We want a lattice parameter a of 4.218 Å for Cd2HgSeS2 (P3m1), within 0.003 Å. The setting to change is the pressure. All runs are PBE calculations in Quantum ESPRESSO. Only a fixed set of settings can be used. These are 0, 0.5, 1, 1.5 and 2 GPa.

We start at 0 GPa. The result is 4.271 Å.

From physics we know that pressure usually shortens the lattice parameters. The current value is too high, so we move to 0.5 GPa. The result is 4.257 Å.

A linear estimate puts the target at about 1.89 GPa. We choose the nearest setting, 2 GPa. The run gives 4.218 Å.

That is within the tolerance, so the search stops here.